**Determination of the biaxial strain in the (0001) plane that sets the mean nearest-neighbour distance of Al3GaO6 (R3)**

The aim is to find the biaxial strain in the (0001) plane at which Al3GaO6 (R3) has a mean nearest-neighbour distance of 1.862 Å, within 0.002 Å. The mean nearest-neighbour distance is calculated with LDA in the unnamed plane-wave code. Runs are possible only at the following settings: -1.5, -0.75, 0, +0.75 and +1.5 %.

A first calculation at 0 % gives 1.855 Å. So far the result is too low. It is known that stretching a crystal usually moves its atoms apart. The next setting is therefore +1.5 %, and it yields 1.872 Å. A straight line through the last two runs reaches the target at about +0.62 %. The nearest available setting is +0.75 %, which gives 1.863 Å. That lies within the tolerance, so no further run is needed. Total: three runs.